A crystal with a surface energy of 1.313 J/m², within 0.090 J/m², was sought among 12 films that contain tungsten. The surface energy was calculated for one candidate after another with PET-MAD-S 1.6 in UPET.

Earlier calculations have already provided the mean nearest-neighbour distance of every candidate. These values are listed here:

| candidate | crystal structure | film | mean nearest-neighbour distance (Å) |
|---|---|---|---|
| Ta2VW3(010) | Cmmm | 9.0 Å | 2.69 |
| RuWO4(100) | Cmmm | 13.5 Å | 1.91 |
| W3Si5Ge(010) | Cm | 9.1 Å | 2.54 |
| W6Mo(110) | C2/m | 8.7 Å | 2.62 |
| TiWO4(010) | Cmmm | 3.5 Å | 1.92 |
| TaWMo(100) | Fmm2 | 7.9 Å | 2.64 |
| WMo2(001) | Fmmm | 13.4 Å | 2.68 |
| TaWSi(010) | Ima2 | 12.0 Å | 2.52 |
| W2MoSi3Ge3(010) | Cm | 9.3 Å | 2.56 |
| TaWN2(010) | Pmc2_1 | 11.7 Å | 2.15 |
| W6C5(010) | C2/m | 13.7 Å | 2.13 |
| BaWO4(001) | I4_1/a | 12.9 Å | 1.94 |

The candidates were chosen with the help of earlier results for films that contain tungsten, in which a larger mean nearest-neighbour distance mostly goes together with a higher surface energy.

1. A value of 3.584 J/m² was obtained for TaWMo(100), the first candidate.
2. The result exceeded the target, and TiWO4(010), whose mean nearest-neighbour distance was 1.92 Å, was chosen for its smaller mean nearest-neighbour distance. It gave 1.333 J/m².

This lies within the tolerance, and the search was stopped after two runs, with this crystal as the result.